## Which strain along [100] under uniaxial stress gives K2PO3F (Pnma) the wanted volume per atom

Runs with PBEsol in VASP 6.6.1 determine at which strain along [100] under uniaxial stress the volume per atom of K2PO3F (Pnma) equals 16.322 Å³, within 0.020 Å³. The search is limited to the settings -1.2, 0, +1.2 and +2.4 %.

We start at 0 % and obtain 16.219 Å³. Because stretching a crystal usually gives it more volume, a result that is too low points to +1.2 % as the next setting. That run gives 16.329 Å³. With the result inside the tolerance around the target of 16.322 Å³, the search finishes after two runs. Interpolated between the runs, exactly 16.322 Å³ lies at roughly +1.12 %.